We have 12 crystals that contain strontium, and we want to find one with an elastic constant C33 of 92 GPa, within 10 GPa. The elastic constant C33 is calculated with PBE in VASP 6.6.1, one candidate at a time.

The table below lists the formation energy of each candidate, known from earlier calculations.

| candidate | structure | formation energy (eV/atom) |
|---|---|---|
| Sr2PtSO6 | I4/m | -1.5237 |
| SrLi4Te2Br2 | P4/mmm | -1.3075 |
| K5Sr2P3 | I4/mmm | -0.4965 |
| SrCaSn2O6 | P4/mmm | -2.1222 |
| Sr2TiPbO6 | P4/mmm | -2.3388 |
| BaSrHf2O6 | P4/mmm | -3.3786 |
| SrTi2PbO6 | P4mm | -2.7414 |
| SrMgTeSe | R3m | -1.4024 |
| Sr2ZrHfO6 | P4/mmm | -3.3243 |
| SrZrAl2O6 | P4/mmm | -2.9299 |
| SrTiAl2O6 | P4/mmm | -2.6122 |
| SrHfAl2O6 | P4/mmm | -2.9151 |

Earlier results for crystals that contain strontium show that those with a higher formation energy mostly have a lower elastic constant C33. We can use this to guide our choice among the candidates. We start with SrLi4Te2Br2, whose elastic constant C33 comes out as 39 GPa. Since the value is too low, a crystal with a lower formation energy is chosen next. This is Sr2PtSO6, with -1.5237 eV/atom, and it gives 179 GPa. If we draw a straight line through the last two results, it reaches the target at a formation energy of roughly -1.3893 eV/atom. The closest remaining candidate is SrMgTeSe (-1.4024 eV/atom), which gives 76 GPa. The search has now run its course without finding the crystal it was looking for. Based on the results and the rule we followed, the formation energy of that crystal should lie between -1.5237 eV/atom and -1.4024 eV/atom. The remaining candidates all lie outside this range. For reference, the closest result was that of SrMgTeSe, at 76 GPa.